At which pressure does the density of BaNaAgSnSe4 (C2) reach 5.4 g/cm³, to within 0.1 g/cm³? We answer this with PET-OMat-S calculations in UPET 0.3.1. Only the settings 0, 1, 2 and 4 GPa are available for runs.

The search begins with a run at 0 GPa, which gives 4.8 g/cm³.
The current result is too low. We know that pressure raises the density, so we move to 1 GPa, and the value there is 5.0 g/cm³.
The step helped but did not go far enough. At 2 GPa, further along, the result is 5.2 g/cm³.
That moved toward the target but not far enough. The next run, at 4 GPa, gives 5.5 g/cm³.
This meets the target of 5.4 g/cm³ within the tolerance, so no further runs are needed. In total the search took four runs.